For Mg2Zn3Cd3O8 (P3m1), we look for the strain along [0001] under uniaxial stress that gives a mean nearest-neighbour distance of 2.0011 Å within 0.0006 Å. The mean nearest-neighbour distance is calculated with PBEsol, using VASP. Runs can be done at -2.4, -1.2, 0, +1.2 and +2.4 %, and at no other setting.

The first setting tried is -2.4 %, which gives 1.9993 Å. The next run uses -1.2 % and gives 2.0012 Å. This choice follows from two facts: the value so far is too low, and stretching a crystal usually moves its atoms apart. This lies within the tolerance around the target, and the search is complete after two runs. Exactly 2.0011 Å would lie at about -1.26 %, by interpolation between the runs.